Pressure needed for a chosen lattice parameter c in Ba3ZrTi2O9 (Pmm2)

Target: a lattice parameter c of 4.0572 Å for Ba3ZrTi2O9 (Pmm2), within 0.0040 Å. Setting: pressure. Method: PET-OMAD-S in UPET. For this, the options are 0, 1.5, 3 and 6 GPa, with nothing outside that list.

At 0 GPa, the first result is 4.1369 Å.
The current value is too high. It is known that pressure usually shortens the lattice parameters, so 3 GPa is the sensible next setting. It gives 4.0924 Å.
By a linear estimate from the last two points, the target sits at about 5.4 GPa. The run at 6 GPa, the closest available, gives 4.0553 Å.
Close enough to 4.0572 Å, so no further runs are needed.